For Nb2C (CdI2 type), the density is to be brought to 8.13 g/cm³ within 0.02 g/cm³ by choosing the pressure. Runs use LDA in SIESTA. No setting other than 0, 3, 6 and 12 GPa can be run.

At 0 GPa, the first calculation gives 8.04 g/cm³. So far the result is too low. It is known that pressure raises the density. The search therefore moves to 6 GPa, which gives 8.23 g/cm³. A straight line through the two latest points meets the target at roughly 2.8 GPa. Next is 3 GPa, the nearest available, giving 8.14 g/cm³. This is close enough, and the search ends.